### Search for the share of Bi replaced by Sb at which Bi4Se3S3 (single layer) reaches a target mean nearest-neighbour distance

The target is a mean nearest-neighbour distance of 2.754 Å for Bi4Se3S3 (single layer), with an accepted deviation of 0.006 Å. The required share of Bi replaced by Sb is found from a series of rVV10 calculations in the unnamed plane-wave code. The available settings are limited to 0, 37.5, 62.5, 87.5 and 100 %, and no runs are possible at other values.

At 100 %, a value of 2.628 Å is obtained in the first run. Because the first run was placed at the end of the available range and its value was too low, the search is restricted to the settings on one side. The next run uses 62.5 %, and 2.680 Å is obtained. From a linear estimate based on the last two results, the target is expected near 9 %. The closest setting that can be used is 0 %, where 2.757 Å is obtained. The target is thereby met within the tolerance, so no further runs are made.

All runs described above are listed in the table below in the order in which they were carried out.

```
share replaced (%)  mean nearest-neighbour distance (Å)
100                                               2.628
62.5                                              2.680
0                                                 2.757
```